**Screening crystals of space group R3 that contain nitrogen for a target density**

The task is to pick out, among 12 crystals of space group R3 that contain nitrogen, one with a density of 3.8 g/cm³, within 0.2 g/cm³. Each candidate is calculated in turn with SevenNet-l3i5 in SevenNet.

The mean atomic mass of all candidates is already available and is shown below.

| candidate | mean atomic mass (u) |
|---|---|
| Y2AlN3 | 41.1 |
| AlIn2N3 | 49.8 |
| ScIn5N6 | 58.6 |
| Zr3Si3N8 | 33.6 |
| Si3Pb3N8 | 58.4 |
| Hf3Si3N8 | 52.3 |
| GaIn5N6 | 60.7 |
| Sc2AlN3 | 26.5 |
| Al5InN6 | 27.8 |
| Al5BN6 | 19.1 |
| Si3Ge3N8 | 29.6 |
| Al5GaN6 | 24.1 |

Earlier results for crystals of space group R3 that contain nitrogen offer a useful guide: among them, a higher mean atomic mass mostly goes with a higher density. That pattern shapes the choice of which candidate to try.

The first candidate is ScIn5N6, and its density comes out at 6.1 g/cm³.

Being too high, the result points towards a lower mean atomic mass, so Zr3Si3N8 is tried next. Its mean atomic mass is 33.6 u, and it yields 4.7 g/cm³.

That is too high, so the next candidate should have a lower mean atomic mass: Al5GaN6, with 24.1 u. It gives 3.7 g/cm³.

This is within the tolerance of the target value, so this crystal is the answer.